Sought: the share of S replaced by Te that gives WMoS4 (single layer) a lattice parameter b of 5.5895 Å ± 0.0300 Å. Method: PBEsol. Program: CP2K. Calculations are available only at 0, 25, 50, 75 and 100 %.

Starting at 50 %, the value obtained is 5.6939 Å. Above target, direction unknown. A second run at 0 % gives 5.4605 Å. A straight line through the last two runs reaches the target at about 28 %. The nearest available setting is 25 %, which gives 5.5783 Å. This meets the target within the tolerance. No further runs were made.